We want to find the share of Cr replaced by W at which Cr (bcc) has a bulk modulus of 327.7 GPa, give or take 2.0 GPa. To find it, we run PBEsol calculations in VASP 6.6.1. The available settings are limited to 0, 25, 50, 75 and 100 %.

At 25 %, the first calculation yields 288.3 GPa. The result falls short of the target, but one point alone gives no direction. A second run at 0 % yields 283.7 GPa. That moved away from the target. The next run is on the other side, at 50 %, and gives 304.6 GPa. The change helped but fell short, so we continue in the same direction to 75 %, which yields 309.1 GPa. That moved toward the target without reaching it. The next run is further on, at 100 %, and gives 326.4 GPa. This is close enough to the target, and no further runs are needed.